Task: find the strain along [010] under uniaxial stress at which the mean nearest-neighbour distance of Al3InN4 (Cm) reaches 1.914 Å, within 0.001 Å. Calculations use r2SCAN in VASP 6.6.1. Results can be obtained only for -1.5, -0.75, 0, +0.75 and +1.5 %.

At 0 %, the first calculation gives 1.917 Å. The value so far is too high. Since stretching a crystal usually moves its atoms apart, the next setting is -0.75 %. It gives 1.914 Å. That meets the target of 1.914 Å within the tolerance. No further runs are needed.